The question is at which biaxial strain in the (001) plane the volume per atom of LaAlO3 (Imma) reaches 11.69 Å³, within 0.04 Å³. This is answered by calculations with PBE in Quantum ESPRESSO. Runs can only be performed at the following settings: 0, +1.2, +2.4 and +3.6 %.

The first run, at +3.6 %, gives 11.81 Å³. The value so far is too high. Since stretching a crystal usually gives it more volume, the next run uses +1.2 %, which gives 11.40 Å³. The linear estimate based on the last two points is about +2.9 %. Since +2.4 % is the nearest setting that can be used, it was run next and yields 11.60 Å³. Neither +2.4 % nor +3.6 % gives a result within tolerance, although the target of 11.69 Å³ lies between them and no setting exists in between. The nearer of the two is +2.4 %, at 11.60 Å³. Interpolating linearly, the target would be reached at about +2.9 %.